# Reaching a target strain normal to the plane in W3MoSe8 (P-6m2) by adjusting the biaxial strain in the (0001) plane

We seek the biaxial strain in the (0001) plane at which W3MoSe8 (P-6m2) has a strain normal to the plane of 0.387 %, to within 0.040 %. The answer comes from PBE+D3(BJ) calculations run in VASP 6.6.1. Calculations are available only at -1, -0.5, +0.5 and +1 %.

Starting at +1 %, the calculation returns -0.385 %. So far the value is too low. The relevant fact is that a crystal that is stretched in a plane usually gets thinner across it. Accordingly, -0.5 % is tried next. Its result is 0.202 %. Fitting a straight line through the last two runs suggests about -0.97 %. At -1 %, the nearest available setting, the value is 0.407 %. This meets the target of 0.387 % within the tolerance. Three runs were needed in total.

For reference, the runs are listed below. The order follows the sequence of the calculations.

| strain (%) | normal strain (%) |
|---|---|
| 1 | -0.385 |
| -0.5 | 0.202 |
| -1 | 0.407 |